Using HSE06 in VASP 6.6.1, I searched for the share of P replaced by Sb at which ZnGeP2 (I-42d) has an effective hole mass of 0.073 mₑ, within 0.007 mₑ. The answer has to come from runs at 25, 50, 75 and 100 %, as I cannot run at any other setting.

A first calculation at 75 % gives 0.119 mₑ. That is too high, and one run does not show which way to go, so I made a second run at 50 %. It gives 0.138 mₑ. Wrong direction. On the other side, at 100 %, the result is 0.071 mₑ. With this result the search is finished, after three runs in total.

The following table repeats each run described above, in the sequence in which it was made.

```
share replaced (%)  hole mass (mₑ)
75                           0.119
50                           0.138
100                          0.071
```